The target is a mean nearest-neighbour distance of 2.1153 Å for NbCrN2 (P4/mmm), with a tolerance of 0.0006 Å, and the setting to be varied is the strain along [100] under uniaxial stress. The calculations are done with PBEsol in VASP. The calculations are possible at the settings -3, -1.5, 0, +1.5 and +3 % and at no others.

At 0 %, the first run gives a value of 2.1127 Å.

This is too low, and a single run does not show which way the setting should move, so a second run is made at −1.5 %. It gives 2.1156 Å.

This result lies close enough to the target, so no further runs are needed.